Looking for a target density among crystals that contain sulfur

The goal: among 14 crystals that contain sulfur, find a density of 4.58 g/cm³. Within 0.20 g/cm³ is fine. The density comes from r2SCAN+D3(BJ), run in VASP 6.6.1, candidate by candidate.

For each candidate we already know the mean atomic mass. Here it is:

```
candidate   structure  mean atomic mass (u)
SrBiS2F        P4/nmm                    76
ZnS          wurtzite                    49
Zr2HfSnS8          Cm                    61
Hg4Te3S         I-42m                   152
Li2S         P6_3/mmc                    15
Sb8Te5SeS6         Pm                    94
Bi2Sb2Te5S         Cm                   133
AgBiS2            R3m                    95
TaS2         P6_3/mmc                    82
TaW2SnS8         P3m1                    77
Ga3InS4          P3m1                    57
Zr3TaS8          P2/m                    59
MgTiS3           P4mm                    34
ReWSe2S2         P3m1                    99
```

We look at earlier results for crystals that contain sulfur. Those with a higher mean atomic mass mostly show a higher density. So we choose with that in mind. The first run is AgBiS2, and it gives 6.08 g/cm³. Too high. So next we want a lower mean atomic mass. That's Zr2HfSnS8, at 61 u. It gives 4.48 g/cm³. So this is the crystal we were looking for.